We want the biaxial strain in the (0001) plane at which the maximum zone-centre phonon frequency without LO shift of BaAlSiH (P3m1) reaches 1244.3 cm⁻¹, within 0.5 cm⁻¹. PBEsol calculations in the unnamed code answer this. We restrict the search to the settings we can compute, which are -2.4, -1.6, -0.8 and 0 %.

The search starts at 0 %, with a result of 1233.6 cm⁻¹. With the first run placed at the extreme end of the range and its result too low, the search could only move in one direction. −0.8 % was therefore tried next, giving 1236.7 cm⁻¹. The last two runs give a linear estimate of about −2.76 %. We choose −2.4 %, the closest setting, and find 1244.4 cm⁻¹. That is close enough to 1244.3 cm⁻¹, and we stop here after three runs.

The table lists every run above in the order it was made.

```
strain (%)  max. phonon at Γ, no LO shift (cm⁻¹)
0                                         1233.6
−0.8                                      1236.7
−2.4                                      1244.4
```